Among 11 crystals of space group P4/mmm, the one with a density of 6.410 g/cm³ is to be found, to within 0.200 g/cm³. The candidates are calculated one at a time in CP2K with PBE.

The mean atomic mass of each candidate is already known and is listed in the following table.

```
candidate	mean atomic mass (u)
Ni3PtSi8	50
Co2SiGe	55
Al3Ag	47
Sr2CuTeO2	66
TaCu	122
NbFeSn2O6	48
BaSrNb2O6	51
GeAs	74
ScAlBi2O6	59
Ca2CuAsO4	35
CuRu2	89
```

From earlier results it is known that, for crystals of space group P4/mmm, the density is mostly higher when the mean atomic mass is higher. This rule, which is limited to crystals of space group P4/mmm, is followed here. The first candidate is ScAlBi2O6, for which a density of 7.882 g/cm³ is obtained. This result is too high, so a crystal with a lower mean atomic mass is chosen next: Al3Ag, whose mean atomic mass is 47 u. It gives 4.666 g/cm³. A linear estimate from the last two results gives a mean atomic mass of about 54 u for the target. Among those left, Co2SiGe is nearest with 55 u. It gives 7.722 g/cm³. If a straight line is drawn through the last two results, the target is expected at a mean atomic mass of about 52 u. The closest candidate left is BaSrNb2O6 (51 u), for which 6.052 g/cm³ is obtained. The search ends without a match. From the results obtained so far and the rule used to guide the search, the wanted crystal is expected to have a mean atomic mass between 51 u and 55 u, but none of the untried candidates falls in that range. The closest result, 6.052 g/cm³, was obtained for BaSrNb2O6.